Tuning the density of Tl3SbCl6 (Fm-3m) by pressure

The pressure giving a density of 4.6 g/cm³ ± 0.1 g/cm³ for Tl3SbCl6 (Fm-3m) is sought. Runs are made with PET-OMat-S in UPET. The available settings are limited to 0, 1.5, 3 and 6 GPa.

At 0 GPa, 4.3 g/cm³ is obtained.

The value so far is too low. Since pressure raises the density, the next setting was taken on the side this indicates: 1.5 GPa, which gave 4.6 g/cm³. The value is within the tolerance, and the search was stopped here, after two runs.